Using MACE-MPA-0 in MACE, we looked for the pressure at which the lattice parameter c of NiCu3Ag2Sn2 (R3m) equals 22.300 Å to within 0.020 Å. Only the settings 0, 1.5, 3 and 4.5 GPa are available for runs, so the search is limited to these.

A first run at 4.5 GPa comes out at 21.923 Å. Our current value is too low. Physics points the way here: pressure usually shortens the lattice parameters. Following that, we moved to 1.5 GPa and obtained 22.160 Å. Drawing a straight line through the last two results puts the target near −0.3 GPa, so we run at 0 GPa, the closest setting available, and get 22.303 Å. That meets the target: at 0 GPa the value is 22.303 Å, after three runs in total.